At which biaxial strain in the (0001) plane does the band gap of Bi2O3 (P31c) reach 2.68 eV, within 0.02 eV? We answer this with DSH calculations in VASP. The relaxed structures come from PBEsol. The available settings are -3.6, -2.4, -1.2 and 0 %. No other settings can be run.

The first run, at 0 %, gives 2.72 eV.

The first run used an end setting and gave a value that was too high. Only settings on one side remain. The next is -2.4 %, which gives 2.56 eV.

Between -2.4 % and 0 % the value crosses the target. The next run, at -1.2 %, gives 2.67 eV.

This lies within the tolerance of the target. The search took three runs.

The following table gives every run in sequence.

```
strain (%)  band gap (eV)
0                    2.72
-2.4                 2.56
-1.2                 2.67
```